This memo reports a search among 8 crystals of space group P3m1 for one with a minimum direct gap of 2.633 eV, to within 0.100 eV. Candidates are calculated one after another with r2SCAN using VASP. Structures used here had been relaxed beforehand with PBE. Each candidate's mean atomic mass is available beforehand, as listed here.

```json
[
  {"candidate": "ZrTi3O8", "mean atomic mass (u)": 30.2},
  {"candidate": "Y3Sc2AlN6", "mean atomic mass (u)": 39.0},
  {"candidate": "Cd5HgTe6", "mean atomic mass (u)": 127.4},
  {"candidate": "Mg6SeS5", "mean atomic mass (u)": 32.1},
  {"candidate": "Al6Sb2As3P", "mean atomic mass (u)": 55.1},
  {"candidate": "GaInP2", "mean atomic mass (u)": 61.6},
  {"candidate": "ZrHfSiO6", "mean atomic mass (u)": 43.8},
  {"candidate": "ZrHfSnO6", "mean atomic mass (u)": 53.8}
]
```

Among crystals of space group P3m1, a higher mean atomic mass has mostly gone with a smaller minimum direct gap in earlier results, and the search uses this as a guide. Run 1: GaInP2, with 0.963 eV. Too low. Moving to a lower mean atomic mass, the next candidate is Mg6SeS5 (32.1 u), which gives 3.348 eV. Linear estimate from the last two results: a mean atomic mass of about 40.9 u. The closest candidate left is Y3Sc2AlN6, at 39.0 u, which yields 1.382 eV. After three runs, the search ends without a candidate. The guiding rule and the data collected place the required mean atomic mass between 32.1 u and 39.0 u, and no remaining untried candidate lies there. Closest result: Mg6SeS5, with 3.348 eV.